Choosing biaxial strain in the (0001) plane to set the minimum direct gap of MgZnSe2 (P3m1)

Question: what biaxial strain in the (0001) plane gives MgZnSe2 (P3m1) a minimum direct gap of 1.39 eV, within 0.02 eV? The runs below use LDA (VWN) as implemented in FLEUR. The crystal structures were relaxed beforehand with PBEsol. Available settings: -1.6, -0.8, 0, +0.8 and +1.6 %. Calculations at other settings are not possible.

Run one, at +0.8 %: 1.43 eV. That is too high, and one run does not show which way to go, so I try +1.6 %. It gives 1.32 eV. Outcome: no suitable setting. +0.8 % and +1.6 % are neighbouring settings whose results enclose 1.39 eV, but each misses the tolerance. Best of the two is +0.8 % (1.43 eV). By linear interpolation the target would be met at about +1.09 %.